You vary the pressure for BaTe (rock salt) until its density comes to 5.565 g/cm³ within 0.020 g/cm³. The calculations run in VASP with PBEsol. For this task, you pick your runs from 0, 1, 2 and 3 GPa and from nothing else.

The first run, at 0 GPa, gives 5.258 g/cm³.

The current value is too low. From physics we know that pressure raises the density, so 2 GPa is the sensible next choice. It yields 5.556 g/cm³. With this result the search is complete.